## Screening crystals of space group I4/mmm by longitudinal speed of sound

Which of these 16 crystals of space group I4/mmm has a longitudinal speed of sound of 4.28 km/s, to within 0.10 km/s? We find out by calculating candidates one after another with PET-OMAD-S in UPET 0.3.1.

We already have the mean atomic mass for all candidates, as shown in the table.

<table>
<tr><th>candidate</th><th>mean atomic mass (u)</th></tr>
<tr><td>YGaIn2N4</td><td>55.5</td></tr>
<tr><td>Ba2HgH6</td><td>53.5</td></tr>
<tr><td>Ca2Sb</td><td>67.3</td></tr>
<tr><td>CaPd2Ge2</td><td>79.6</td></tr>
<tr><td>TiAl4</td><td>31.2</td></tr>
<tr><td>Ba2HfO4</td><td>73.9</td></tr>
<tr><td>SrPd2Si2</td><td>71.3</td></tr>
<tr><td>SrAl4</td><td>39.1</td></tr>
<tr><td>SrCu2Se2</td><td>74.5</td></tr>
<tr><td>ZrTi2C3</td><td>37.2</td></tr>
<tr><td>V2Ga</td><td>57.2</td></tr>
<tr><td>Pt5Rh3</td><td>160.5</td></tr>
<tr><td>ScCo2Si2</td><td>43.8</td></tr>
<tr><td>YPd2Si2</td><td>71.6</td></tr>
<tr><td>Sr5CaBi2N2</td><td>92.4</td></tr>
<tr><td>TiW2</td><td>138.5</td></tr>
</table>

Earlier results for crystals of space group I4/mmm show that a higher mean atomic mass mostly goes with a lower longitudinal speed of sound. We use that to guide the choice.

Our first run is on SrPd2Si2, which gives 4.86 km/s. Since the value is too high, we try CaPd2Ge2, which has a higher mean atomic mass of 79.6 u. Result: 4.26 km/s. The search ends here after two runs: CaPd2Ge2 gives 4.26 km/s, within tolerance of the target of 4.28 km/s.